We want to know at which thickness of a film with (010) faces the ionisation energy of Ga3InAs4 (Cm) reaches 5.259 eV, within 0.020 eV. We answer this with PBE calculations in VASP. Runs are available at 4.1, 6.2, 8.3 and 10.4 Å and at no other settings.

The first run, at 8.3 Å, gives 5.130 eV. The result is too low, but a single run says nothing about which way to go. A second run at 6.2 Å gives 5.260 eV. With this result inside the tolerance, we stop after two runs.